The volume per atom of SnPbSe2 (Amm2) as a function of strain along [010] under uniaxial stress

The aim is the strain along [010] under uniaxial stress that brings the volume per atom of SnPbSe2 (Amm2) to 27.955 Å³ within 0.020 Å³. The calculations use rev-vdW-DF2 in VASP 6.6.1. Calculations are available only at -1, 0, +1 and +2 %.

At 0 %, the first calculation yields 27.721 Å³.

It is known that stretching a crystal usually gives it more volume. As the result was too low, the search moved to +2 % and obtained 27.951 Å³.

The result meets the target of 27.955 Å³ within the tolerance, ending the search after two runs.